Calculations with r2SCAN in the unnamed plane-wave code locate the biaxial strain in the (001) plane that brings the density of Ni7PtSiGe7 (Cm) to 8.631 g/cm³, within 0.010 g/cm³. Results are available solely for -1.6, -0.8, 0, +0.8 and +1.6 %.

The search starts at 0 %, with 8.758 g/cm³. The result is too high, and because stretching a crystal usually lowers its density, the correction points toward +0.8 %. The run there gives 8.693 g/cm³. A linear estimate places the target at about +1.56 %. The run at the nearest setting, +1.6 %, yields 8.637 g/cm³. The result matches the target of 8.631 g/cm³ within the tolerance, so the search ends after three runs.